# Finding the share of O replaced by S that gives CaZrO3 (Pnma) its target volume per atom

The question for CaZrO3 (Pnma) is at which share of O replaced by S its volume per atom reaches 19.60 Å³, within 0.50 Å³. We answer it with PBE calculations in VASP. We can run the calculations at 0, 16.7, 58.3, 91.7 and 100 % and at no other settings.

Starting point: 16.7 %, which gives 14.77 Å³.

That is too low, and one run does not show which way to move, so the second run goes at 0 %. It gives 13.18 Å³.

A straight line through the last two runs reaches the target at about 67.4 %. The nearest available setting is 58.3 %, which gives 19.87 Å³.

That is inside the tolerance, so the search stops here after three runs.